# Finding the thickness of a film with (100) faces that gives Ag3AsS4 (Pmn2_1) a chosen electron affinity

We want to know at which thickness of a film with (100) faces the electron affinity of Ag3AsS4 (Pmn2_1) comes to 4.1 eV, allowing a deviation of 0.1 eV. Calculations with r2SCAN in the unnamed code give the answer. Keep in mind that the settings are fixed in advance. Only 3.9, 7.7, 11.6 and 15.5 Å can be used.

As a starting point, we take 11.6 Å. The result is 4.5 eV.

We are above the target, but one run cannot tell us the direction. A second run at 7.7 Å gives 4.2 eV.

That is close enough to 4.1 eV, and no further runs are needed.